Here the question is which of 12 single layers reaches an electron affinity of 4.7 eV within 0.1 eV, answered by calculating one candidate at a time with WC in GPAW 26.7.0. Structural relaxation had been carried out separately with PBE, prior to the calculations reported here.

Listed below is the band gap for each candidate, as known from earlier calculations.

```
candidate   band gap (eV)
Hf2TiSe2S4          0.317
PtS2                1.715
Zr2TiSe2S4          0.317
MoS2                1.640
MnPtSe2S2           0.389
H3BrO               6.501
CrSiTeS2            0.898
MnPtSe4             0.251
ZrHf2SeS5           0.859
MoSe2               1.441
SnSeS               0.843
ZnCdCl4             4.062
```

Since, for single layers, a larger band gap has mostly been found together with a smaller electron affinity, this trend served as a guide for the choice.

1. For MoS2, the first candidate, the result is 4.3 eV.
2. Since the value is below the target, the next choice is CrSiTeS2, whose band gap is smaller at 0.898 eV. The result is 4.6 eV.

This crystal is therefore the one sought, and the search ends here.